### Tuning the density of Ni2Ir2SiGe3 (Pm) by biaxial strain in the (010) plane

Goal: find the biaxial strain in the (010) plane at which Ni2Ir2SiGe3 (Pm) has a density of 10.687 g/cm³, within 0.020 g/cm³. We use r2SCAN calculations in VASP 6.6.1. The data set covers -1.5, 0, +1.5 and +3 % and no other settings.

At 0 %, the first run gives 10.809 g/cm³. The last value was too high. It is known that stretching a crystal usually lowers its density. The next run therefore uses +3 %, and the result is 10.609 g/cm³. A straight line through the last two runs reaches the target at about +1.8 %. The nearest available setting is +1.5 %. It gives 10.673 g/cm³. This is within the tolerance. The search ends here.